The question is which of 14 crystals of three elements has a Young's modulus of 208.10 GPa, within 10.00 GPa. The Young's modulus is calculated for one candidate at a time, with PET-OMat-S in UPET. We already have the volume per atom of each candidate from earlier calculations. The values are as follows.

```
candidate  structure  volume per atom (Å³)
ScVC2           R-3m                  10.6
Cu6SeS5           Cm                  17.4
Al9Ni2Pt      P4/mmm                  14.3
Ba2HfTe4      I4/mmm                  38.9
Al2TeSe2          P1                  28.6
Mn3Ga2Fe3       C2/m                  12.2
ZrSiS         P4/nmm                  17.1
CoPdPt          P3m1                  14.2
YAl8Au4       I4/mmm                  17.9
Ir4SiGe3          Pm                  15.7
CdCu2Pb      Heusler                  18.7
Zr4C3N         Pm-3m                  12.8
Ni3Ag2Sn2       C2/m                  17.5
Ta3VO8          Cmmm                  12.0
```

Earlier results for crystals of three elements show a pattern. Those with a larger volume per atom mostly have a lower Young's modulus. This guides our choice among them.

First, Al9Ni2Pt is calculated. Its Young's modulus is 89.70 GPa. Since the result is too low, the next candidate has a smaller volume per atom. It is ScVC2, whose volume per atom is 10.6 Å³. The calculation gives 372.46 GPa. The last two results define a straight line. That line reaches the target at a volume per atom of about 12.8 Å³. Of the candidates left, Zr4C3N is nearest (12.8 Å³). It yields 390.17 GPa. The result for Zr4C3N moved away from the target. This goes against the rule of thumb. So the volume per atom is not all that counts. The search goes on. Since the result is too high, the next candidate has a larger volume per atom. It is CoPdPt, whose volume per atom is 14.2 Å³. The calculation gives 207.24 GPa. This value is close enough to 208.10 GPa. The search is complete after four runs.